This search varies the number of layers for BeSnS2 (Cm). The target is a band gap of 1.667 eV, give or take 0.020 eV. The calculations use r2SCAN+D3(BJ) in VASP 6.6.1. These calculations start from structures already relaxed with PBE+D3(BJ). The settings available for runs are 1, 2, 3 and 4 layers, and no others.

At 4 layers, the first run yields 1.534 eV. The first run sat at the edge of the available settings. Its value came out too low. All remaining candidates lie on one side, and 2 layers is next. It yields 1.785 eV. The results at 2 layers and 4 layers bracket the target. So we try 3 layers, which lies between them. The result is 1.670 eV. The result lies within the tolerance. No further runs are needed.